The aim was to find, among 12 nitrogen-doped crystals, a crystal whose maximum gap near the Fermi level is 1.9 eV to within 0.1 eV. Each candidate was calculated separately using PBE in the unnamed code. The table below gives the change in volume per atom of the candidates, taken from earlier calculations.

```
candidate	crystal structure	defect	change in volume (%)
La2LuYO6	Pm	N-doped, cell of 40 atoms	0.26
Mg4ZnO5	R-3m	N-doped, cell of 40 atoms	0.36
Mg2TiGeO6	R3	N-doped, cell of 40 atoms	0.81
BaBe3O4	P-62c	N-doped, cell of 64 atoms	0.37
Sc2O3	R-3c	N-doped, cell of 40 atoms	0.57
Mg4ZnHgSe2S4	Cm	N-doped, cell of 24 atoms	-4.72
GaInCu2O4	P-6m2	N-doped, cell of 48 atoms	0.11
TiSiC2	R3m	N-doped, cell of 48 atoms	-0.34
HfSiO4	I4_1/amd	N-doped, cell of 36 atoms	0.64
Li2PdO2	Immm	N-doped, cell of 45 atoms	0.48
SrWO4	I4_1/a	N-doped, cell of 24 atoms	0.69
V2Cd2O7	C2/m	N-doped, cell of 33 atoms	0.32
```

Earlier results for nitrogen-doped crystals show that those with a larger change in volume per atom mostly also have a larger maximum gap near the Fermi level, and this is used to guide the choice of candidates.

For the first candidate, N-doped TiSiC2, the maximum gap near the Fermi level comes out as 0.4 eV. The value is too low. Moving to a larger change in volume per atom, the next candidate was N-doped Mg2TiGeO6, with 0.81 %, and it gave 1.9 eV. The result agrees with 1.9 eV, which identifies this crystal as the one sought.